Task: among 11 crystals of four elements, find one with a formation energy of -0.5271 eV/atom, within 0.1000 eV/atom. Method: SevenNet-0. Program: SevenNet. One candidate per run. The candidates and their mean nearest-neighbour distance, as known from earlier calculations, are as follows.

```
candidate	mean nearest-neighbour distance (Å)
BaHfTi2O7 (Imma)	2.0337
FeCoAuPd (Pmmm)	2.7027
Sr2ZrNbO6 (C2/m)	2.1633
SnGeSiC (R3m)	2.0885
SrHfTi2O6 (R32)	2.0322
Ba3Al3SiGe2 (R32)	2.8758
Sc3Si2N3O4 (I-4m2)	1.9273
TaWMoN3 (P3m1)	2.1916
Ca2FeMoSi2 (P-4m2)	2.6207
BaCdCuPd (F-43m)	3.1316
SrTi2PbO6 (I-42m)	2.1226
```

The choice uses a trend seen before in crystals of four elements. Crystals of this kind with a larger mean nearest-neighbour distance mostly have a higher formation energy. The search starts with SrHfTi2O6. Result: -2.9795 eV/atom. The last result is too low, so the search moves to a larger mean nearest-neighbour distance. FeCoAuPd (2.7027 Å) gives 0.0832 eV/atom. A straight line through the last two results puts the target at a mean nearest-neighbour distance of about 2.5691 Å. Closest among those left is Ca2FeMoSi2 (2.6207 Å), which gives -0.4153 eV/atom. The last result is too high, so the search moves to a smaller mean nearest-neighbour distance. TaWMoN3 (2.1916 Å) gives -0.5396 eV/atom. This crystal is the one sought. The search ends.